Which of these 12 crystals that contain ruthenium has a density of states near the Fermi level of 0.660 states/eV per atom, within 0.030 states/eV per atom? We find out by running r2SCAN in VASP on one candidate at a time. The structures we start from come out of an earlier relaxation with PBE, not with the method used here.

Here is the mean atomic mass for all the candidates, known before we begin:

| candidate | structure | mean atomic mass (u) |
|---|---|---|
| CoRuSi4 | P4/mmm | 45.4 |
| NiCuRu | P3m1 | 74.4 |
| CoPdRuSi6 | P3m1 | 48.3 |
| Ru3Re | P6_3/mmc | 122.4 |
| Al4Ni2RhRu | R-3m | 53.7 |
| FeRu | CsCl type | 78.5 |
| NbRuO4 | Cmmm | 43.0 |
| Co2PtRuSi4 | R-3m | 65.8 |
| BaSrRuPbO6 | I-4 | 62.9 |
| Ba2VRuO6 | P4/mmm | 52.3 |
| BaRu2PbO6 | Imm2 | 64.3 |
| LaRu2Si2 | I4/mmm | 79.4 |

Earlier results for crystals that contain ruthenium show that those with a higher mean atomic mass mostly have a higher density of states near the Fermi level. We use that to pick which candidate to try. Our first calculation, for Co2PtRuSi4, gives a density of states near the Fermi level of 0.451 states/eV per atom. That is too low, so we pick a crystal with a higher mean atomic mass: LaRu2Si2, at 79.4 u, which gives 0.413 states/eV per atom. For LaRu2Si2, the value drifts away from the target, which tells us mean atomic mass is not the only thing that counts. We carry on with the search. Since we're below the target, we try Ru3Re, with its higher mean atomic mass of 122.4 u. It gives 0.668 states/eV per atom. So this is the crystal we are looking for, and we stop after three runs.